Screening crystals that contain ruthenium for a chosen density

Among 10 crystals that contain ruthenium, we are looking for one with a density of 8.352 g/cm³, within 0.200 g/cm³. We compute the density for one crystal after another, using PBEsol in Quantum ESPRESSO.

To guide the choice we have the mean atomic mass for all candidates, as listed here.

| candidate | structure | mean atomic mass (u) |
|---|---|---|
| ZrNb2RuN4 | P-6m2 | 54 |
| NbRuN2 | Pmm2 | 55 |
| Ir3RuO8 | R-3 | 67 |
| TaNbRuW | F-43m | 140 |
| RuO2 | rutile | 44 |
| TaCrRu2N4 | P3m1 | 61 |
| Ru3W | Cu3Au type | 122 |
| Ru2B3 | P6_3/mmc | 47 |
| NiCuRu | P3m1 | 74 |
| RuSnPb2O6 | I4/m | 73 |

For crystals that contain ruthenium, earlier results suggest that a higher mean atomic mass mostly goes with a higher density. That tells us which candidate to try.

We start with Ru3W, and its density comes out as 14.554 g/cm³. Too high. RuO2, whose mean atomic mass is 44 u, is lower in mean atomic mass and gives 7.155 g/cm³. A straight line through the two latest results crosses the target at a mean atomic mass of about 57 u. So we pick NbRuN2, with 55 u, and get 8.814 g/cm³. The linear estimate from the last two results is a mean atomic mass of about 52 u. We take ZrNb2RuN4 (54 u), the closest one left, and get 8.513 g/cm³. This one works: ZrNb2RuN4 gives 8.513 g/cm³. That makes four runs altogether.